Which thickness of a film with (10-11) faces gives SrMg2As2 (P-3m1) a mean nearest-neighbour distance of 2.746 Å, within 0.001 Å? Runs with PET-OMAD-S in UPET settle it. Calculations are limited to the settings 6.8, 10.1, 13.5 and 16.9 Å.

A first calculation at 6.8 Å yields 2.718 Å.

The first run used an end setting of the range and its result was too low, so only settings on one side remain. The next is 10.1 Å, which gives 2.734 Å.

The change helped but was not enough. At 16.9 Å, further along, the result is 2.746 Å.

The result is close enough to 2.746 Å, and the search ends here.